# Screening crystals of four elements for a set value of effective electron mass

The goal is a crystal with an effective electron mass of 0.63 mₑ, within 0.03 mₑ, from among 13 crystals of four elements. Each candidate is computed separately using PBE in SIESTA. Values of the minimum direct gap from earlier calculations are given below for all candidates.

```
candidate   structure  minimum direct gap (eV)
Ba2TaBiO6       Fm-3m                      2.8
Y2ScInN4        I-4m2                      0.8
NaLaHf2O6        Amm2                      4.0
YAlIn2O6           R3                      2.1
Al2Ga2GeO8       C2/m                      2.7
NaLaHf2Se6       Amm2                      1.0
LaTaSn2O6        C2/m                      1.9
HfTa2PbSe8         Cm                      0.8
HfSiGe2O8          P3                      3.5
HfAl2SnO6      P4/mmm                      2.2
Ca2TiGeN4         I-4                      2.8
MgZnW2O8           P2                      3.0
NaLiBi2F12       R-3m                      1.9
```

Among crystals of four elements, a larger minimum direct gap has mostly gone with a larger effective electron mass in earlier results. The choice of candidates follows this.

The calculation for Y2ScInN4, the first candidate, yields 0.31 mₑ. The value lies below the target. Next comes LaTaSn2O6, which has a larger minimum direct gap, namely 1.9 eV, and gives 0.38 mₑ. To raise the value, a candidate with a larger minimum direct gap is taken: Al2Ga2GeO8, at 2.7 eV. The result is 0.31 mₑ. The rule of thumb fails for Al2Ga2GeO8, whose result moved away from the target. The minimum direct gap is therefore only a partial guide, and the search continues. A value below the target calls for a larger minimum direct gap. The choice is HfSiGe2O8, whose minimum direct gap is 3.5 eV, and its result is 0.83 mₑ. By a linear estimate from the last two results, the target corresponds to a minimum direct gap near 3.2 eV. MgZnW2O8, with 3.0 eV, is the closest remaining candidate and gives 1.67 mₑ. The value for MgZnW2O8 went against the rule of thumb, away from the target. This shows that the minimum direct gap does not account for everything. The search carries on. To bring the value down, a candidate with a smaller minimum direct gap is taken: Ba2TaBiO6, at 2.8 eV. The result is 0.61 mₑ. The target was 0.63 mₑ. This crystal meets it within the tolerance, so the search stops here.